## Tuning the band gap of ScN (rock salt) by share of Sc replaced by Al

For ScN (rock salt), the share of Sc replaced by Al is varied until the band gap is within 0.07 eV of 0.91 eV. The runs use r2SCAN in VASP. Before the present calculations, each structure was relaxed with PBEsol. The available settings are limited to 0, 25, 50, 75 and 100 %.

The first run, at 100 %, gives 5.47 eV. The first run used the setting at one end of the range. Its value was too high. Only settings on one side are left, so 75 % is next. It gives 2.58 eV. From a straight line through the two latest points, the target lies at about 61 %. At 50 %, the nearest setting, the result is 1.11 eV. The previous step did not go far enough, so 25 % is tried next, with the result 0.78 eV. The target of 0.91 eV lies between the results for the neighbouring settings 25 % and 50 %. Neither result is within the tolerance, so the search ends without a match. The closest is 25 % at 0.78 eV, and linear interpolation places the target near 35 %.